## Which of the crystals of four elements has the wanted Debye temperature

Which of 15 crystals of four elements has a Debye temperature of 278 K, within 10 K? We answer this by calculating the Debye temperature with PET-MAD-S 1.6 in UPET, one candidate after the other.

We start from the mean nearest-neighbour distance of the candidates, taken from earlier calculations and collected in the table below.

| candidate | mean nearest-neighbour distance (Å) |
|---|---|
| Nb2W2CN (P4mm) | 2.1482 |
| Zn2GeSnN4 (Pc) | 1.9463 |
| Cs2CdPbF6 (Fm-3m) | 2.4566 |
| Al2Ga2BiSb3 (Pmm2) | 2.6799 |
| Ba2VInO6 (P4/mmm) | 2.1284 |
| Si4Ge3Sn2Pb (Pm) | 2.4966 |
| Al2InBi2As (Cm) | 2.6058 |
| Zr5HfC3N3 (Cm) | 2.2937 |
| NaInICl (P4/mmm) | 3.1038 |
| AlBSbP (P3m1) | 2.1573 |
| ZrHfTiN3 (P2/m) | 2.2090 |
| Si5Ge5SnC (Pm) | 2.2612 |
| Al3Ga2AsP4 (R3m) | 2.3745 |
| ScInBiN3 (I4mm) | 2.2750 |
| TaNbRuC (P-6m2) | 2.3272 |

To choose the next candidate, the workflow relies on earlier results for crystals of four elements: in these, a larger mean nearest-neighbour distance mostly comes with a lower Debye temperature.

The search begins with Al3Ga2AsP4, whose Debye temperature is 447 K.

Too high, so we choose a larger mean nearest-neighbour distance. The next candidate is Al2InBi2As (2.6058 Å), which gives 221 K.

A straight line through the last two results puts the target at a mean nearest-neighbour distance of about 2.5475 Å. Of the candidates left, Si4Ge3Sn2Pb comes nearest (2.4966 Å), and it gives 284 K.

This crystal therefore meets the target of 278 K, and the search is complete after three runs.